Out of 9 crystals that contain aluminium, the goal is one with a minimum direct gap of 5.123 eV, within 0.100 eV. Candidates are calculated one after another with LDA (VWN) in FLEUR. The crystal structures were relaxed beforehand with r2SCAN, not with the method used for these values.

The mean atomic mass is already known for every candidate, as listed below.

| candidate | structure | mean atomic mass (u) |
|---|---|---|
| AlN | NiAs type | 20 |
| AlCuO2 | P6_3/mmc | 31 |
| GaAlN2 | P3m1 | 31 |
| YAlO3 | cubic perovskite | 33 |
| Al2BAs3 | P3m1 | 48 |
| Al2TeSe4 | I4/m | 71 |
| LaLuAl2O6 | P4/mmm | 46 |
| AlN | wurtzite | 20 |
| AlTlCdTe4 | I-4 | 122 |

What helps in picking candidates is that, for crystals that contain aluminium, earlier results mostly pair a higher mean atomic mass with a smaller minimum direct gap.

1. The first candidate is AlCuO2, and its minimum direct gap comes out at 2.524 eV.
2. We are below the target, so I chose AlN (NiAs type), which has a lower mean atomic mass (20 u). The calculation gives 5.174 eV.

So this crystal is the one, found after two runs.